Matching a target minimum optical phonon frequency within crystals of space group P3m1

The aim is to find, among 9 crystals of space group P3m1, a crystal with a minimum optical phonon frequency of 95.9 cm⁻¹, to within 3.0 cm⁻¹. Each candidate is calculated in turn with PET-OMAD-S in UPET. I start from the bulk moduli of the candidates, which earlier calculations provide:

| candidate | bulk modulus (GPa) |
|---|---|
| InBP2 | 89 |
| AlInBi2 | 38 |
| Ga3In2AuBi6 | 39 |
| Mg2BeAsP | 66 |
| HfTiMoN3 | 253 |
| ZnCd2TeS2 | 53 |
| MgZn2SeS2 | 63 |
| AlGa5In2P8 | 74 |
| Zn3HgSe2S2 | 63 |

Within crystals of space group P3m1, earlier results link a higher bulk modulus to a higher minimum optical phonon frequency in most cases. I let this steer the search.

I start with HfTiMoN3, which gives 107.2 cm⁻¹. Above the target, so the next candidate should have a lower bulk modulus. InBP2, at 89 GPa, gives 94.9 cm⁻¹. The result is close enough to 95.9 cm⁻¹. I take this crystal as the answer.